## Density of WMoSe2S2 (P3m1) as a function of biaxial strain in the (0001) plane

For WMoSe2S2 (P3m1), the density is to be brought to 7.171 g/cm³, within 0.030 g/cm³, by choice of biaxial strain in the (0001) plane. Each run is a calculation with rev-vdW-DF2 in CP2K. The calculations are restricted to the settings -2.4, -1.2, 0, +1.2 and +2.4 %.

At +1.2 %, the first run yields 7.032 g/cm³. The last result is too low, and stretching a crystal usually lowers its density. Accordingly, 0 % is tried next. It yields 7.165 g/cm³. The tolerance is met, so no further run is needed.